Question: at which share of Ga replaced by Al does the mean nearest-neighbour distance of Ga3InO6 (R3) reach 1.92 Å, within 0.01 Å? Answered by calculations with LDA in VASP. Runs can be set up at 0, 33.3, 66.7 and 100 %. Intermediate settings are not possible.

Run 1, at 0 %, gives 1.94 Å.

The starting setting was the end of the available range, and its value was too high. The search can move in one direction only. Next: 33.3 %, giving 1.92 Å.

The target was 1.92 Å, and this result is within tolerance. Done.